Goal: find the strain along [001] under uniaxial stress at which W2Mo3 (C2/m) has a volume per atom of 15.97 Å³ (±0.01 Å³). All runs used PBE in GPAW. Runs are only available at -1, 0, +1 and +2 %.

A first run at 0 % gives 15.91 Å³. So far the result is too low. Because stretching a crystal usually gives it more volume, the setting moves to +1 %, which gives 15.97 Å³. That is close enough, so the search stops after two runs.